For ZnTe (P6_3mc), which pressure gives a band gap of 1.33 eV within 0.02 eV? Calculations with PBEsol in the unnamed code answer this. Results can be obtained only for 0, 1, 2 and 4 GPa.

Start at 0 GPa. Result: 1.25 eV. Too low on the first run, which used an end setting. The remaining settings all lie on one side. Next: 1 GPa. Result: 1.34 eV. That meets the target of 1.33 eV within the tolerance. No further runs are needed. Between the runs, the interpolated setting for 1.33 eV is about 0.89 GPa.